On the share of O replaced by P at which SrFeO2 (P4/mmm) attains a prescribed lattice parameter c

For SrFeO2 (P4/mmm), the aim is a lattice parameter c of 3.545 Å, within 0.020 Å, and the quantity to be varied is the share of O replaced by P. The calculations were carried out at the PBE level in VASP 6.6.1. Calculations are, however, available only at 0, 6.25, 12.5 and 25 %, so the answer must be drawn from these settings alone.

A first calculation at 25 % produces 4.342 Å. At the extreme setting tried first, the value came out too high. This leaves only the settings on one side of it, and of these 6.25 % is the next to be tried, yielding 3.582 Å. The change was in the right sense but too small, and 0 %, beyond the last setting, is tried next. This yields 3.540 Å. The result lies within the tolerance, so no further runs are needed. An interpolation between the calculated points puts the exact value of 3.545 Å at roughly 0.74 %.